This search covers 14 crystals that contain niobium. The goal is a density of 18.17 g/cm³, within 0.40 g/cm³. Candidates are calculated one at a time with PBEsol in the unnamed code.

Each candidate comes with a known mean atomic mass. Here are the values.

<table>
<tr><th>candidate</th><th>mean atomic mass (u)</th></tr>
<tr><td>Ta5Nb (P2/m)</td><td>166.3</td></tr>
<tr><td>NbMnB4 (Pmmm)</td><td>31.8</td></tr>
<tr><td>LiNbO3 (P2_1/c)</td><td>29.6</td></tr>
<tr><td>HfNbMo2N4 (P2/m)</td><td>64.9</td></tr>
<tr><td>Nb2TeC (Imm2)</td><td>81.4</td></tr>
<tr><td>HfTaNb2N4 (P3m1)</td><td>75.2</td></tr>
<tr><td>NbW7 (Im-3m)</td><td>172.5</td></tr>
<tr><td>TaNb2C3 (R32)</td><td>67.1</td></tr>
<tr><td>NbMo3N4 (Cmmm)</td><td>54.6</td></tr>
<tr><td>NbBi2O6 (Pbca)</td><td>67.4</td></tr>
<tr><td>Ti2Nb4C3 (P-3m1)</td><td>55.9</td></tr>
<tr><td>Zr2Nb2CN (P4mm)</td><td>65.7</td></tr>
<tr><td>Nb2CN (Pm)</td><td>53.0</td></tr>
<tr><td>KNbO3 (P4mm)</td><td>36.0</td></tr>
</table>

Earlier data on crystals that contain niobium help here. In these, the density is mostly higher where the mean atomic mass is higher. This tells us which candidate to try. First comes Ta5Nb. The calculated density is 15.65 g/cm³. The result is below the target. The next candidate should have a higher mean atomic mass. We take NbW7, whose mean atomic mass is 172.5 u. It gives 18.06 g/cm³. The tolerance is met. We have found the crystal we were looking for.